Looking for the share of Ga replaced by Sc that gives GaCuO2 (R-3m) the wanted longitudinal speed of sound

We want the longitudinal speed of sound of GaCuO2 (R-3m) at 6.624 km/s, within 0.050 km/s, and need the share of Ga replaced by Sc that gets us there. Method: PBEsol, program: VASP. The available settings are limited to 0, 33.3, 66.7 and 100 %, and the answer must be sought among these.

First run at 33.3 %: 6.351 km/s. Below target. A second run at 66.7 % should show the direction. It gives 6.498 km/s.

Drawing a straight line through the last two points puts the target near 95 %. So next is 100 %: 6.739 km/s. The target of 6.624 km/s falls between the results for 66.7 % and 100 %, two neighbouring settings, but neither is within the tolerance. The closest is 100 %, at 6.739 km/s. A straight line between the two results reaches 6.624 km/s at about 84 %.